We want to find the strain along [11-20] under uniaxial stress at which the volume per atom of TiSn2Se5S (P3m1) comes to 24.552 Å³, to within 0.030 Å³, and use r2SCAN+D3(BJ) calculations in GPAW 26.7.0 for this purpose. The calculations can only be run at the following settings: -1.5, 0, +1.5 and +3 %.

A first calculation at 0 % yields 24.232 Å³. As stretching a crystal usually gives it more volume, and the present value is too low, the search moves towards +1.5 %. With this setting we obtain 24.406 Å³.

Drawing a straight line through the last two results, we expect the target near +2.8 %. We run the closest available setting, +3 %, and obtain 24.570 Å³. With this value inside the tolerance, the search is complete after three runs.